Using PBEsol in VASP, I searched for the strain along [010] under uniaxial stress at which the uniaxial stress of Sn2OF5 (C2/m) equals -3.450 GPa, within a tolerance of 0.400 GPa. Only the settings -2.4, -1.2, +1.2 and +2.4 % can be run, and no values in between.

A first run at +1.2 % gave a value of 1.742 GPa. It is known that more stretching needs more tensile stress. As the value was too high, the next run used -2.4 %, and the result was -3.638 GPa. With this result the target is met within the tolerance, after two runs.